### The lattice parameter a of In6GeS (P-6m2) as a function of pressure

We want to find the pressure at which the lattice parameter a of In6GeS (P-6m2) comes to 4.8613 Å, to within 0.0040 Å, and use PBE calculations in VASP for this purpose. Runs exist for 0, 0.5, 1, 1.5 and 2 GPa and for no other settings, so the question has to be answered on this grid.

A first calculation at 0 GPa yields 4.9065 Å. Our current result is too high. We know from physics that pressure usually shortens the lattice parameters. This points to 0.5 GPa as the next setting, and the calculation gives 4.8822 Å. From a straight line through the two latest points, the target should lie near 0.93 GPa. The closest setting available, 1 GPa, yields 4.8607 Å. With this value inside the tolerance, the search is complete after three runs.